The band gap of NbGaPb2O6 (P4/mmm) was calculated with Quantum ESPRESSO at the revPBE level for several values of the biaxial strain in the (100) plane, until a value of 1.32 eV was reached within 0.01 eV. The structures used here were obtained from a preceding relaxation with PBEsol. No runs are possible at settings other than -0.5, 0, +0.5 and +1 %.

A first run at +0.5 % gave 1.27 eV. The first result is below the target, so a second point at −0.5 % was calculated to find the direction of change. A value of 1.18 eV was obtained. Linear estimation from the last two runs gives approximately +1.06 %. The calculation was therefore performed at +1 %, the nearest setting available, and gave 1.32 eV. Agreement within the tolerance was thereby reached after three runs, and the search was ended.